## Selecting one of the crystals that contain gallium by its volume per atom

Among 14 crystals that contain gallium, we look for one with a volume per atom of 32.14 Å³ ± 0.70 Å³. Candidates are calculated one by one with PET-MAD-S 1.6 in UPET 0.3.1.

The candidates and their known mean atomic masses:

```
candidate,structure,mean atomic mass (u)
LiGa,Fd-3m,38.3
VGaO4,P2/c,30.8
AlGaSe3,C2/m,66.7
Ga2Te3,Cc,104.4
Al3GaB2N6,P31m,21.4
GaMo2C,P6_3/mmc,68.4
Ga2InSbAs2,P3m1,87.6
GaPb2SbO6,P4/mmm,70.2
Nb3Ga,Pm-3n,87.1
GaInAsP,Pmm2,72.6
GaIn2P3,I-4m2,65.4
Al5Ga2AsN8,P-42m,28.8
Ga5In3As8,P3m1,80.8
ScGa3C3,P-6m2,41.5
```

Among crystals that contain gallium, a higher mean atomic mass has mostly gone with a larger volume per atom in earlier results, and the search uses this. We begin with GaMo2C. Its volume per atom comes out as 13.28 Å³. Since the value falls short of the target, we pick Ga2Te3, with a higher mean atomic mass of 104.4 u. Its result is 31.87 Å³. This crystal is the match, and the search concludes.